So, for Cl (Cmce), we're looking for the pressure where the band gap comes out at 4.424 eV, within 0.080 eV. Each run is an RS-DDH calculation in VASP. Before any of these calculations, the crystal structures had been relaxed with HSE06+D3, which is another method. Before guessing, remember that the setting can only be 0, 1.5, 3 and 6 GPa, because those are the runs we are able to do.

Starting with 0 GPa, the result is 6.030 eV. Look at where we started: an end of the range, and the value was already too high. Only one direction is left, so we go to 3 GPa, which gives 4.850 eV. The last step helped, but only partly, so we push on to 6 GPa and get 4.432 eV. So we are within the tolerance of the target and can stop here.